The goal is the strain along [0001] under uniaxial stress that brings the density of WMo2 (CdI2 type) to 13.07 g/cm³, with a tolerance of 0.02 g/cm³. The runs use PBE in GPAW. Our setup supports runs at -1.5, 0, +1.5 and +3 % only.

The first run, at 0 %, gives 13.10 g/cm³. The value so far is too high. Since stretching a crystal usually lowers its density, the search moves to +1.5 %, which gives 13.02 g/cm³. The target of 13.07 g/cm³ lies between the results for 0 % and +1.5 %, which are neighbouring settings, but neither result falls within the tolerance. The closest is 0 %, with 13.10 g/cm³. A straight line between the two results reaches the target at about +0.6 %.